**Finding a crystal among crystals of space group Fm-3m that has the wanted density**

The aim is to find, among 14 crystals of space group Fm-3m, one with a density of 3.3 g/cm³, within 0.3 g/cm³. We calculate the density for one candidate at a time with SevenNet-0 in SevenNet. The table below gives the known mean atomic mass of each candidate.

```
candidate    mean atomic mass (u)
FeMo3                       85.92
AlCu3                       54.41
Cs2TeI6                    128.31
Ca6Ge2SO                    43.38
Cs2LiMnC6N6                 30.24
Na3InF6                     29.78
V3Fe                        52.17
KVAg2F6                     41.98
Zr2Co21B6                   51.20
Ba2CeRuO6                   61.18
HfTiIr6                    172.46
K3LaBr6                     73.56
Ca6ZrO8                     30.65
Ca2HfSnO6                   47.34
```

In earlier results for crystals of space group Fm-3m, the ones with a higher mean atomic mass have mostly had a higher density too. We use this to pick the next candidate. A first calculation for AlCu3 gives a density of 7.3 g/cm³. Too high. We move to a lower mean atomic mass and try Cs2LiMnC6N6 (30.24 u), which gives 2.6 g/cm³. A straight line through the last two results puts the target at a mean atomic mass of about 33.84 u. Of the crystals left, Ca6ZrO8 comes nearest (30.65 u) and gives 3.4 g/cm³. That fits, so the search stops with this crystal.